A target transverse speed of sound among crystals of space group Pm-3m that contain chlorine

Target: a transverse speed of sound of 2.062 km/s, within 0.050 km/s. Candidates: 14 crystals of space group Pm-3m that contain chlorine. Each is calculated in turn with PBEsol in VASP.

Candidates with their known mean atomic mass:

| candidate | mean atomic mass (u) |
|---|---|
| Sr3PCl3 | 57.17 |
| RbK3Cl4 | 43.07 |
| K3AgCl4 | 45.87 |
| K4ClF3 | 31.10 |
| KNa3Cl4 | 31.23 |
| Rb4Br3Cl | 77.13 |
| Cs4ClF3 | 78.01 |
| Rb4ClF3 | 54.29 |
| Li3AgCl4 | 33.81 |
| K4H3Cl | 24.36 |
| Li4Br3Cl | 37.87 |
| Na4BrCl3 | 34.78 |
| Mg3PCl3 | 30.03 |
| BaSr3Cl8 | 56.98 |

Among crystals of space group Pm-3m that contain chlorine, a higher mean atomic mass has mostly gone with a lower transverse speed of sound in earlier results. The choice follows this trend.

Li4Br3Cl comes first. Its transverse speed of sound is 2.452 km/s. Too high. Next comes K3AgCl4, with a higher mean atomic mass of 45.87 u. Result: 1.966 km/s. Linear estimate: a mean atomic mass of about 44.29 u. Nearest remaining candidate: RbK3Cl4, at 43.07 u. Result: 2.049 km/s. This crystal meets the target of 2.062 km/s, and the search ends after three runs.